Calculations with PBEsol, run in SIESTA 5.4.2, can tell us at which biaxial strain in its plane the ionisation energy of MoS2 (single layer) comes to 5.63 eV, within a tolerance of 0.01 eV. Only the following settings can be computed: 0, +1, +2 and +4 %.

A first calculation at +1 % yields 5.84 eV. Since the result lies above the target and one run says nothing about the trend, a second run follows at +4 %. The result is 5.63 eV. This result is within the tolerance, which brings the search to an end.